## Finding the pressure that gives InAlN2 (R3m) the wanted minimum direct gap

Our question is this: which pressure brings the minimum direct gap of InAlN2 (R3m) to 0.90 eV, to within 0.01 eV? To find out, we run calculations with LDA in FLEUR. A different method, PBEsol, was used earlier to relax the crystal structures. Only the settings 0, 1.5, 3 and 6 GPa can be used for the runs, so we have to pick from this list.

The first run, at 0 GPa, gives 0.87 eV. Here is what we know so far: the first run used the end of the range, and its value is too low. The remaining settings all lie on one side of it. Trying 3 GPa next, we get 0.92 eV.

A straight line through the last two runs reaches the target at about 1.8 GPa. The nearest setting available is 1.5 GPa, and it gives 0.90 eV. Good, that lies within the tolerance of the target value. The search ends here.